Picking a crystal from crystals that contain arsenic by its effective electron mass

In this example we had 11 crystals that contain arsenic and wanted to find one with an effective electron mass of 0.192 mₑ, within 0.010 mₑ. We calculated the effective electron mass with PBEsol+D3(BJ) in SIESTA, one candidate at a time.

We began by looking up the minimum direct gap of each candidate, which earlier calculations had already provided. These values are collected here.

```
candidate    structure  minimum direct gap (eV)
CaMg2As2         P-3m1                    1.727
Al3Sb2As         I-4m2                    0.988
Ga3AlAs4         I-42m                    1.028
Al5As2P3           R3m                    2.225
AlIn2As2P         Imm2                    0.682
In7As3P4            Cm                    0.375
Al2SbAs            R3m                    0.588
KMgAs           P4/nmm                    1.562
Al5SbAs4           R3m                    0.899
ZnCdAsI           P3m1                    0.407
AlGa6Sb2As5         Cm                    0.343
```

Our choice was guided by earlier results for crystals that contain arsenic. In those, a larger minimum direct gap had mostly come with a larger effective electron mass.

The first candidate was AlIn2As2P, and its effective electron mass came out as 0.060 mₑ. Since the value was too low, the next candidate needed a larger minimum direct gap. We took KMgAs (1.562 eV), which gave 0.153 mₑ. A straight line through the last two results put the target at a minimum direct gap of about 1.931 eV. Of the candidates left, CaMg2As2 came nearest (1.727 eV), and it gave 0.344 mₑ. At this point the search stopped without a match. Based on the results so far and the rule that guided the search, the crystal we wanted should have had a minimum direct gap between 1.562 eV and 1.727 eV, but none of the untried candidates fell in that range. The closest result came from KMgAs, with 0.153 mₑ.